Among crystals of four elements: which crystal has the effective electron mass we need

Our candidates are 9 crystals of four elements. The goal is an effective electron mass of 0.102 mₑ, within 0.010 mₑ. Each calculation uses PBE in CP2K 2026.2 and covers one crystal. Before these calculations, the structures had been relaxed with r2SCAN.

Earlier calculations give the band gap of each candidate. Here they are.

```
candidate   structure  band gap (eV)
Ba2ZrHfO6       Fm-3m            3.3
SrCaZr2O6      P4/mmm            3.3
HfTiSn2O6       Fm-3m            1.8
Ba2MgTeO6       Fm-3m            2.1
Ge4SnTe4Se         Cm            0.5
Y2TaNbO8           P2            3.6
YScAlN3            Pm            0.6
Al2InAs2P       I-4m2            1.2
LuScIn2O6       I-42m            1.7
```

Earlier results give us a rule of thumb for crystals of four elements. When the band gap is larger, the effective electron mass is mostly larger too. This guides which candidate we try. The first candidate is HfTiSn2O6. Its effective electron mass comes out as 0.243 mₑ. The result is too high. We move to a smaller band gap and take LuScIn2O6 (1.7 eV). It gives 0.372 mₑ. This is further from the target than before, even though LuScIn2O6 was chosen by the rule of thumb. Clearly the band gap is not the only thing that matters. We keep going. We are above the target. So we look for a smaller band gap. Al2InAs2P, at 1.2 eV, gives 0.104 mₑ. This is the crystal we were looking for.